The question here is which of 11 crystals of space group P2_1/m has an effective hole mass of 0.93 mₑ, within 0.03 mₑ. The effective hole mass is calculated with PBE+D3(BJ) in GPAW, one candidate at a time. The table below lists the band gap of each candidate, taken from earlier calculations.

```
candidate   band gap (eV)
GaIn3Se4              0.4
Sb2SeSI2              1.4
CdPbO2                0.9
HfSeS                 0.5
ScSbTe2Se             0.6
SbAsS2I2              0.9
BiSbSe2Br2            1.2
Mo2TeSe2S             0.8
ZrHfS4                0.7
Mo2SeS3               0.7
ZnSn2O3               0.7
```

In earlier results for crystals of space group P2_1/m, the band gap and the effective hole mass mostly rise together, those with a larger band gap having a larger effective hole mass. We follow this trend in choosing.

1. The search opens with GaIn3Se4, whose effective hole mass is 0.13 mₑ.
2. This is too low, so we turn to a crystal with a larger band gap: BiSbSe2Br2, with 1.2 eV. It gives 0.67 mₑ.
3. Being below the target, this points to a larger band gap, so we try Sb2SeSI2 at 1.4 eV. It yields 1.22 mₑ.

A search of this kind can end without a result, and this one did. The rule that steered the search, together with the values already obtained, places the wanted band gap between 1.2 eV and 1.4 eV. None of the remaining candidates lies in that interval, and the closest result, 0.67 mₑ, belonged to BiSbSe2Br2.